The question is which pressure brings the minimum direct gap of B3AsP2 (Pmm2) to 1.100 eV, within 0.008 eV. It is answered with PBEsol in PySCF. Values are available at 0, 4, 8 and 16 GPa. Other settings have no entries.

We start at 0 GPa. This gives 1.249 eV.

At the end setting of the first run, the value was too high. So the search can only move one way. 8 GPa comes next, with a result of 1.169 eV.

By a straight line through the last two points, the target lies at about 14.9 GPa. Nearest setting: 16 GPa. Result: 1.099 eV.

Result: 16 GPa, with 1.099 eV. This meets the target. The search used three runs.